The aim is to find, among 11 crystals that contain magnesium, one with a band gap of 4.67 eV within 0.20 eV. Candidates are calculated one after the other with rev-vdW-DF2 in VASP 6.6.1. Before these calculations, all structures had been relaxed with r2SCAN. The table below gives the known mean atomic mass of every candidate.

| candidate | structure | mean atomic mass (u) |
|---|---|---|
| Mg2SiSnN4 | P2_1 | 31.4 |
| MgZn3Te4 | Amm2 | 91.4 |
| MgGeP2 | I-42d | 39.7 |
| MgPbS2 | P3m1 | 73.9 |
| MgCo2O4 | Pmmn | 29.5 |
| MgGeAs2 | I-42d | 61.7 |
| Mg2SiGeN4 | P2_1 | 25.7 |
| MgAu3 | P6_3/mmc | 153.8 |
| MgAl2O4 | R3m | 20.3 |
| MgAlGaO4 | Cm | 26.4 |
| MgF2 | rutile | 20.8 |

Earlier results for crystals that contain magnesium show that those with a higher mean atomic mass mostly have a smaller band gap. This trend guides the choice of candidates. The first candidate is MgCo2O4, with a band gap of 0.68 eV. This lies below the target. With its lower mean atomic mass of 20.3 u, MgAl2O4 is calculated next and gives 4.73 eV. This crystal meets the target of 4.67 eV within the tolerance, and the search stops.